# Finding the thickness of a film with (11-20) faces that gives NaNbSeS (P-6m2) a target surface energy

I wanted to find the thickness of a film with (11-20) faces at which NaNbSeS (P-6m2) has a surface energy of 1.417 J/m², give or take 0.010 J/m², and used LDA in VASP 6.6.1 to get there. For this I'm restricted to runs at 3.4, 5.1, 6.8 and 8.5 Å.

I started at 8.5 Å and got 1.439 J/m². With the first run placed at one end of the range of settings and its result too high, all remaining candidates lie on a single side. Among them, 6.8 Å comes next, and it gives 1.410 J/m². That is within the tolerance, so I stopped there.